## WMoTeSe3 (P3m1): adjusting the strain along [1-100] under uniaxial stress to set the minimum direct gap

Runs with PBEsol in GPAW were used to locate the strain along [1-100] under uniaxial stress at which the minimum direct gap of WMoTeSe3 (P3m1) equals 0.81 eV to within 0.01 eV. The crystal structures were relaxed with rev-vdW-DF2 beforehand, and these calculations use those geometries. Calculations can only be done at -4.5, -3, -1.5 and 0 %.

The first run is at -1.5 % and gives 0.72 eV.

That is too low, and one run does not show which way to go, so the second run is at 0 %. It gives 0.65 eV.

Drawing a straight line through the last two results gives roughly -3.4 %. The next run is at -3 %, the nearest available setting, and gives 0.78 eV.

The direction was right, but the step was too small. Going further to -4.5 % gives 0.81 eV.

That meets the target within the tolerance, and the search ends there.